# Matching a target change in volume per atom within point defects in crystals that contain selenium

The task is to find, among 9 point defects in crystals that contain selenium, one with a change in volume per atom of 0.4 % ± 0.1 %. The candidates are calculated one after another with r2SCAN+D3(BJ) in the unnamed plane-wave code. Earlier calculations give the following values of distance to the site's neighbours for the candidates.

| candidate | crystal structure | defect | mean distance to neighbours (Å) |
|---|---|---|---|
| WSe2 | P6_3/mmc | Sn-doped, cell of 24 atoms | 2.924 |
| ZrSn3Se8 | P2/m | In-doped, cell of 36 atoms | 2.751 |
| MoSe2 | P6_3/mmc | 25% La | 2.921 |
| Ga3InTeSe3 | P3m1 | Cl-doped, cell of 32 atoms | 2.628 |
| Ga8Se5S3 | P3m1 | Zn-doped, cell of 48 atoms | 2.371 |
| Zr2Sn2SeS7 | P3m1 | 3.57% Br | 2.804 |
| SnSe2 | CdI2 type | Lu-doped, cell of 27 atoms | 2.785 |
| TiMoSe2S2 | P3m1 | P-doped, cell of 24 atoms | 2.392 |
| AlSe | P6_3mc | As-doped, cell of 48 atoms | 2.391 |

Earlier results for point defects in crystals that contain selenium show that those with a larger distance to the site's neighbours mostly have a larger change in volume per atom. This guides the choice of candidates.

The search begins with Zn-doped Ga8Se5S3, and the result is -0.8 %. Since the value falls short of the target, we turn to a crystal with a larger distance to the site's neighbours, P-doped TiMoSe2S2 (2.392 Å). Its result is -0.8 %. The value is too low. Moving to a larger distance to the site's neighbours, we calculate Cl-doped Ga3InTeSe3, whose distance to the site's neighbours is 2.628 Å, and obtain 0.5 %. The search ends here after three runs: this crystal meets the target.